**Which of the tin-doped crystals has the substitution energy we want**

Which of these 14 tin-doped crystals has a substitution energy of 4.492 eV, within 0.200 eV? We find out by calculating substitution energy for one candidate after another with PBEsol in VASP.

From earlier calculations we already know the change in volume per atom for every candidate. The table lists them.

| candidate | crystal structure | defect | change in volume (%) |
|---|---|---|---|
| V2AlC | P6_3/mmc | Sn-doped, cell of 32 atoms | 1.302 |
| Ga | Cmce | Sn-doped, cell of 32 atoms | 1.965 |
| GaInCu2O4 | P-3m1 | Sn-doped, cell of 32 atoms | 3.857 |
| TiNbAl10 | P312 | Sn-doped, cell of 36 atoms | 1.469 |
| Cu3AsSe4 | I-42m | Sn-doped, cell of 32 atoms | 0.961 |
| HfTiCO | R3m | Sn-doped, cell of 28 atoms | 3.204 |
| Nb2InC | P6_3/mmc | Sn-doped, cell of 32 atoms | −0.154 |
| AlGaIn4As2P4 | C222 | Sn-doped, cell of 24 atoms | 1.747 |
| AlSb | zinc blende | Sn-doped, cell of 32 atoms | 0.043 |
| AlB2AsP2 | Imm2 | Sn-doped, cell of 30 atoms | 1.310 |
| Al3Sb2P | Imm2 | Sn-doped, cell of 30 atoms | 2.418 |
| LiZnPS4 | I-4 | Sn-doped, cell of 35 atoms | 1.955 |
| HfH2 | I4/mmm | Sn-doped, cell of 48 atoms | 2.616 |
| Ti2NbAl9 | C2/m | Sn-doped, cell of 36 atoms | 1.046 |

In tin-doped crystals, the trend from earlier results is that the substitution energy is mostly higher where the change in volume per atom is larger. We'll let that guide the choice.

Our first calculation is for Sn-doped Nb2InC, and it gives −0.075 eV. Since the result is below the target, we pick Sn-doped HfTiCO with its larger change in volume per atom of 3.204 %. That gives 4.560 eV. This one meets the target of 4.492 eV within the tolerance, which makes it the crystal we were after.